To find the share of As replaced by P at which the lattice parameter a of AlAs (zinc blende) is 5.58 Å, within 0.01 Å, I ran a series of calculations with PBEsol in Quantum ESPRESSO. The settings open to us are 0, 25, 50, 75 and 100 %, and no other values can be run.

At 100 %, the first calculation came out at 5.47 Å. Because the run at the end of the range already gave too low a value, the remaining candidates all lay on one side of it. Of those, 50 % was next, and it gave 5.57 Å. Since this lies within the tolerance, the search was complete after two runs.